Target: a band gap of 3.538 eV for YScTaNbO8 (P2), within 0.006 eV. Setting varied: strain along [100] under uniaxial stress. Method: PBEsol in VASP. Values are available at 0, +1, +2 and +3 %. Other settings have no entries.

At 0 %, the first run gives 3.658 eV. The first result, from an end setting, was too high. Settings on one side are all that is left. We try +1 % next. The result is 3.615 eV. A straight line through the last two runs reaches the target at about +2.8 %. The nearest available setting is +3 %. It gives 3.536 eV. This is within the tolerance. The search ends here.